Our task is to find a crystal. It should have a density of 3.6 g/cm³, within 0.1 g/cm³. The candidates are 14 crystals that contain silicon, and we calculate them one by one with GFN1-xTB in tblite 0.8.0. Each candidate has a known mean atomic mass. The following table lists them.

```
candidate         mean atomic mass (u)
Si2Ge9Sn (P3m1)                   69.0
Si4Ge3C3 (Imm2)                   36.6
SiGeSn2 (Imm2)                    84.5
Si2Sn3 (R3m)                      82.5
Si6Ge2SnC5 (R3m)                  35.2
Si7SnC4 (P3m1)                    30.3
SiGe6Sn5 (P31m)                   88.1
Si5Sn (P31m)                      43.2
SiGe7 (I-42m)                     67.1
Si3GeSn2 (I-4m2)                  65.7
Si4GePbN8 (I-4)                   36.0
Si4GeSn (P-1)                     50.6
Si3Ge11Sn2 (Pm)                   70.0
SiC7 (P3m1)                       14.0
```

We can use earlier results for crystals that contain silicon. In these, a higher mean atomic mass usually comes with a higher density. So the mean atomic mass helps us choose.

First we calculate Si4GePbN8. The result is 5.1 g/cm³.

The result is above what we want. We turn to Si7SnC4, which has a lower mean atomic mass of 30.3 u. Its calculation gives 3.5 g/cm³.

This crystal is the one we wanted. The search ends after two runs.